**Finding the share of In replaced by Sn that gives InP (zinc blende) a chosen lattice parameter a**

The task is to find the share of In replaced by Sn at which the lattice parameter a of InP (zinc blende) reaches 5.8812 Å, within 0.0005 Å. Calculations with PET-OMAD-S in UPET 0.3.1 answer it. Settings are fixed in advance. They are 0, 3.7, 6.25 and 12.5 %, and runs are possible at these only.

The opening run uses 3.7 %. It yields 5.8823 Å. Too high so far. To find the direction, the next run is at 12.5 %. The result is 5.8917 Å. The last step went the wrong way. The next run is at 0 %, on the other side. It gives 5.8809 Å. The target is met. The search ends here, after three runs. By interpolation, the setting for exactly 5.8812 Å is about 0.79 %.